I am searching 12 crystals of two elements for a minimum direct gap of 0.468 eV, within 0.100 eV, calculating one candidate at a time with PBE in Quantum ESPRESSO. All geometries come from an earlier relaxation with PBEsol.

Known beforehand for all candidates: the mean atomic mass, as follows.

```
candidate  structure  mean atomic mass (u)
BaH2            Pnma                 46.45
Si7Sn          I-42m                 39.41
Ba3Ge2      P4_32_12                111.45
SnO2          P6_322                 50.24
RuO2        fluorite                 44.36
Ge3N4           P31c                 39.13
ZnS              R3m                 48.72
GeO2          P3_121                 34.88
SnO2          P3_221                 50.24
SrF2        fluorite                 41.87
MgO         P4_2/mnm                 20.15
Hf3N4          I-43d                 84.50
```

From what I have seen before for crystals of two elements, the minimum direct gap tends to fall as the mean atomic mass rises. I pick candidates on that basis.

1. Candidate 1 is Ge3N4. Result: 2.344 eV.
2. To bring the value down I chose SnO2 (P6_322), whose mean atomic mass of 50.24 u is higher. Its result is 2.184 eV.
3. That is too high, so next is a crystal with a higher mean atomic mass: Hf3N4, at 84.50 u. It gives 1.170 eV.
4. The linear estimate from the last two results is a mean atomic mass of about 108.22 u. The closest remaining candidate is Ba3Ge2, at 111.45 u, which gives 0.451 eV.

Close enough to 0.468 eV. This is the one.